**A target net spin moment per atom among crystals that contain platinum**

This search covers 10 crystals that contain platinum. The goal is a net spin moment per atom of 1.6 μB, within 0.1 μB. Each candidate is calculated in turn with PBE in FLEUR. Before these calculations, all structures had been relaxed with PBEsol. Previously calculated values of the density of states near the Fermi level are shown below. Each row is one candidate.

| candidate | structure | DOS within 0.2 eV of the Fermi level (states/eV per atom) |
|---|---|---|
| Co2Ni2Pt3Ru | P4mm | 1.2 |
| Co3Pt2Re3 | Amm2 | 0.8 |
| SrFePt | Imma | 0.8 |
| Fe2NiPt | P4/mmm | 0.6 |
| FeNi2Pt | R-3m | 1.0 |
| MnPd6Pt | P4/mmm | 1.5 |
| NiCuPt | half-Heusler | 1.4 |
| Co2Ni2PdPt3 | P4mm | 1.2 |
| Ni2PdPt | R-3m | 1.4 |
| FePd6Pt | P4/mmm | 1.1 |

For crystals that contain platinum, earlier data link density of states near the Fermi level and net spin moment per atom in opposite directions. A higher density of states near the Fermi level mostly comes with a smaller net spin moment per atom. The search follows this link.

Candidate one is Co2Ni2PdPt3. Its calculated net spin moment per atom is 0.8 μB.

The value is too low. The next crystal, Fe2NiPt, has a lower density of states near the Fermi level of 0.6 states/eV per atom. The result is 1.6 μB.

This crystal is the one that was searched for.